Target: a mean nearest-neighbour distance of 2.5670 Å, within 0.0500 Å, for one of 14 crystals of two elements. Calculations are done one at a time with HSE06 in VASP.

Listed below is the mean atomic mass of every candidate, known in advance.

| candidate | structure | mean atomic mass (u) |
|---|---|---|
| ZnTe | rock salt | 96.49 |
| Au2S | Pn-3m | 142.00 |
| YS | rock salt | 60.48 |
| BeO | zinc blende | 12.51 |
| PdTe | rock salt | 117.01 |
| CuPd | CsCl type | 84.98 |
| BaPb3 | Cu3Au type | 189.73 |
| ZnO | P6_3/mmc | 40.69 |
| GeO2 | P1 | 34.88 |
| CdO | wurtzite | 64.20 |
| GaN | rock salt | 41.87 |
| SiC | wurtzite | 20.05 |
| SnO2 | P1 | 50.24 |
| SiO2 | P2_1 | 20.03 |

For crystals of two elements, earlier results link a higher mean atomic mass with a larger mean nearest-neighbour distance in most cases. Candidates are picked with this in mind.

1. For GaN, taken first, the mean nearest-neighbour distance is 2.1078 Å.
2. The result lies below the target. The next candidate therefore has a higher mean atomic mass: CuPd, at 84.98 u, which gives 2.5989 Å.

This crystal fits the target, and the search ends after two runs.